**The share of Be replaced by Zn required for a chosen lattice parameter a in BeO (wurtzite)**

In this exercise, the share of Be replaced by Zn is varied until the lattice parameter a of BeO (wurtzite) equals 2.731 Å within 0.030 Å. The values are calculated with PBE using VASP 6.6.1. Only the settings 0, 16.7, 50, 83.3 and 100 % may be used for runs. Intermediate values are not accessible.

A first calculation at 83.3 % gives a value of 3.184 Å. This is too high. With a single run the direction is not yet known, so a second run is made at 16.7 %. It gives 2.812 Å. Drawing a straight line through the two most recent points, we expect the target at roughly 2 %. The closest setting we can use is 0 %. It gives 2.713 Å. This value is close enough to 2.731 Å, and the search is complete after three runs.